The task: among 11 crystals that contain phosphorus, find a crystal with a maximum zone-centre phonon frequency without LO shift of 519.4 cm⁻¹, within 7.0 cm⁻¹. SIESTA with PBE calculates one candidate after another.

The following table collects the mean nearest-neighbour distance of the candidates, as earlier calculations give it.

```
candidate  structure  mean nearest-neighbour distance (Å)
Mg3P2          P-3m1                                2.611
Al2PN          P-4m2                                2.081
NaP           P4/mmm                                2.849
CaZn2P2        P-3m1                                2.542
AlSbP2           R3m                                2.455
Ga2SbP           R3m                                2.484
W3P2C            R32                                2.361
AlIn2AsP2       P3m1                                2.533
AlTlAsP         P3m1                                2.532
In3AsP2         P3m1                                2.605
Li6AsP        P4/mmm                                2.727
```

The choice follows a trend from earlier results for crystals that contain phosphorus: those with a larger mean nearest-neighbour distance mostly have a lower maximum zone-centre phonon frequency without LO shift.

We begin with AlTlAsP and obtain 360.0 cm⁻¹. This is too low, so the next candidate has a smaller mean nearest-neighbour distance: Al2PN, with 2.081 Å. It gives 521.1 cm⁻¹. With this result, the search has found the crystal it needs.